To find which of 11 crystals that contain strontium reaches a maximum zone-centre phonon frequency without LO shift of 398.8 cm⁻¹ to within 20.0 cm⁻¹, candidates were calculated in turn using SevenNet-l3i5+D3(BJ) as implemented in SevenNet 0.13.0.

The mean nearest-neighbour distance of each candidate is known from earlier calculations and is listed in the following table.

| candidate | structure | mean nearest-neighbour distance (Å) |
|---|---|---|
| Sr2NbAlO6 | P4/mmm | 2.09 |
| Sr2HfTiO6 | Pmm2 | 2.10 |
| SrZn3O4 | R-3m | 2.22 |
| SrCaHf2O6 | P4/mmm | 2.22 |
| SrTi2PbO6 | Amm2 | 2.04 |
| Sr2SiCO6 | R32 | 1.65 |
| Sr4Sb2O | I4/mmm | 2.82 |
| Sr3TaAl3Si2O14 | P321 | 1.82 |
| SrCaZr2O6 | Imm2 | 2.16 |
| Sr2NF | R-3m | 2.61 |
| SrZrAl2O6 | R32 | 1.96 |

For crystals that contain strontium, earlier calculations indicate that the maximum zone-centre phonon frequency without LO shift is mostly lower where the mean nearest-neighbour distance is larger. The search made use of this.

A calculation for Sr2SiCO6, the first candidate, yields 1343.7 cm⁻¹.

The result lies above the target, and the search moves to a larger mean nearest-neighbour distance. For Sr4Sb2O (2.82 Å) the calculation yields 307.1 cm⁻¹.

A linear estimate from the two latest results places the target near a mean nearest-neighbour distance of 2.72 Å. The nearest remaining crystal is Sr2NF (2.61 Å), which yields 395.5 cm⁻¹.

This crystal is therefore the one that was sought, and the search ended there.